### On the strain along [001] under uniaxial stress required for a given volume per atom of Ba2ScTaO6 (P4/mmm)

This section seeks the strain along [001] under uniaxial stress that brings the volume per atom of Ba2ScTaO6 (P4/mmm) to 13.966 Å³ within 0.006 Å³, using a series of r2SCAN calculations in VASP 6.6.1. The set of settings at which calculations were possible is limited to -1.5, -1, -0.5 and 0 %.

The starting point is 0 %, for which the calculation returns 14.054 Å³.

The search has so far produced a value that is too high. As stretching a crystal usually gives it more volume, the next run is made at -0.5 %, which returns 14.011 Å³.

The last two results, joined by a straight line, indicate a setting of about -1.02 %. The next run uses the closest available value, -1 %, and gives 13.969 Å³.

The result is therefore within the tolerance, and the search concludes.